This search looks for an estimated Vickers hardness of 4.00 GPa, within 0.90 GPa, among 11 crystals of space group P-42m. Each candidate is calculated in turn, using PBEsol in VASP.

Earlier calculations provide the bulk modulus for all candidates, as listed here.

\begin{tabular}{lr}
\hline
candidate & bulk modulus (GPa) \\
\hline
AlGaB2As4 & 96 \\
B4AsPN2 & 219 \\
Ga4AsPN2 & 111 \\
Al4SbAs2P & 70 \\
AlGaIn2N4 & 162 \\
Al2GaInSb4 & 50 \\
AlGaIn2As4 & 63 \\
AlGaB2N4 & 267 \\
AlGa2InAs4 & 66 \\
Al2GaInN4 & 179 \\
Al2GaBAs4 & 83 \\
\hline
\end{tabular}

The search relies on a rule for crystals of space group P-42m. From earlier results, those with a higher bulk modulus mostly show a higher estimated Vickers hardness.

The search begins with AlGaIn2As4, which gives 4.92 GPa.

This is too high. So a crystal with a lower bulk modulus is next: Al2GaInSb4, with 50 GPa. It gives 4.04 GPa.

This crystal is the match. The search took two runs.